### Identification of a crystal with a prescribed volume per atom among crystals that contain aluminium

Calculations with PET-OMAD-S in UPET are performed on one candidate at a time to find which of 12 crystals that contain aluminium has a volume per atom of 12.01 Å³, within 0.40 Å³. Each candidate's mean atomic mass, already known, is given in the table below.

| candidate | mean atomic mass (u) |
|---|---|
| Sc6AlInN8 (P-42m) | 32.7 |
| Al2GaInP4 (R3m) | 45.3 |
| AlIn2Bi2P (I-4m2) | 117.6 |
| TiAlC2 (R-3m) | 24.7 |
| Al10Co2Cu2Ir (P4mm) | 47.1 |
| Al2CoCu (Heusler) | 44.1 |
| Al5Sb4As (P4/mmm) | 69.7 |
| AlIn5N6 (Cm) | 57.1 |
| Al3Ni2Ru (P-3m1) | 49.9 |
| La2Al4Cu3Ag3 (Amm2) | 75.0 |
| Al2Ru3Si (P-3m1) | 64.2 |
| AlGa3Sb2N2 (Pmm2) | 63.5 |

In earlier results for crystals that contain aluminium, crystals with a higher mean atomic mass were mostly found to have a larger volume per atom, and this was taken into account in choosing the next candidate.

A value of 18.04 Å³ is found for the first candidate, La2Al4Cu3Ag3. The result lies above the target. Accordingly, Al3Ni2Ru, whose mean atomic mass of 49.9 u is lower, is calculated next and gives 12.23 Å³. This crystal meets the target within the tolerance and is thus the one being looked for.